For ZnTe (zinc blende), we want the share of Zn replaced by Be at which its electronic permittivity equals 8.106 within 0.070. Runs with PBEsol in the unnamed code settle this. The settings available for the runs were 25, 50, 75 and 100 %, and no others.

Starting with 100 %, we get 7.535. Our first run used the outermost setting there is, and the value it gave is too low. That leaves just one side to explore, so we move on to 75 %, which yields 7.904.

A straight line through the last two runs reaches the target at about 61 %. The nearest available setting is 50 %, which gives 8.237. The settings 50 % and 75 % are neighbours, and the target of 8.106 lies between their results, yet neither result falls within the tolerance. The closer of the two is 50 %, with 8.237. A straight line between the two results reaches 8.106 at about 60 %.